The target is a band gap of 1.198 eV for HfSeS (P2/m), with an accepted deviation of 0.005 eV. The required biaxial strain in the (100) plane is found from a series of HSE06 calculations in PySCF 2.15.1. Prior to these calculations, all structures were relaxed with PBE+D3(BJ). Runs are possible at the following settings only: 0, +0.75, +1.5 and +2.25 %.

The initial setting is 0 %, for which the calculation gives 1.166 eV. The first run was made at the extreme setting of the range, and the value obtained there was too low. Only settings on one side remain, so +0.75 % is run next. It gives 1.201 eV. This result is accepted as within the tolerance, and the search is concluded.